## Search over biaxial strain in the (001) plane for a wanted band gap in Ba2TaBiO6 (C2/m)

Which biaxial strain in the (001) plane brings the band gap of Ba2TaBiO6 (C2/m) to 4.341 eV within 0.010 eV? PBE0@PBE runs in GPAW decide it. The input structures are PBEsol relaxed structures. Settings other than -1, -0.5, 0, +0.5 and +1 % cannot be run.

Start at 0 %, giving 4.269 eV.

The result is too low. To find the direction, a run at +0.5 % follows: 4.337 eV.

The target of 4.341 eV is met within tolerance, so the search stops here.